## Adjustment of strain along [0001] under uniaxial stress to reach a specified density for CuPt (R-3m)

A target density of 15.276 g/cm³ for CuPt (R-3m), within 0.010 g/cm³, is approached by varying the strain along [0001] under uniaxial stress, with each run computed using PET-OMat-S in UPET. The search was confined to the discrete settings -1, 0, +1 and +2 %.

The search is started at -1 %, where 15.501 g/cm³ is obtained.

The value obtained so far was too high. Since stretching a crystal usually lowers its density, the search was moved to 0 %, where 15.427 g/cm³ was obtained.

The target is estimated at roughly +2.0 % by a straight line through the last two points. The calculation is performed at the nearest available setting, +2 %, giving 15.275 g/cm³.

This result is within the tolerance, so the search was concluded.